### Search among crystals of space group I4/mmm for a given maximum zone-centre phonon frequency without LO shift

Using vdW-DF-C09 in SIESTA, candidates from 11 crystals of space group I4/mmm are calculated one after another until one has a maximum zone-centre phonon frequency without LO shift of 645 cm⁻¹, within 20 cm⁻¹.

For each candidate, the mean nearest-neighbour distance from earlier calculations is as follows.

```
candidate  mean nearest-neighbour distance (Å)
Sr2SiO4                                 2.0296
TaAl3                                   2.7191
PdAs2                                   2.7171
Hf2Cu                                   2.8032
PdBi2                                   2.9796
Na4AsBr                                 3.0302
BaAl4                                   2.8462
Sr2PbO4                                 2.2045
PdP2                                    2.5262
Ba2SnO4                                 2.2400
Ba2PbO4                                 2.2812
```

Earlier results show a pattern for crystals of space group I4/mmm. Those with a larger mean nearest-neighbour distance mostly have a lower maximum zone-centre phonon frequency without LO shift, which guides the next pick. First: Ba2SnO4, with a maximum zone-centre phonon frequency without LO shift of 619 cm⁻¹. Too low. Next comes Sr2PbO4, with a smaller mean nearest-neighbour distance of 2.2045 Å, giving 652 cm⁻¹. The result for Sr2PbO4, 652 cm⁻¹, is within tolerance. In all, two runs.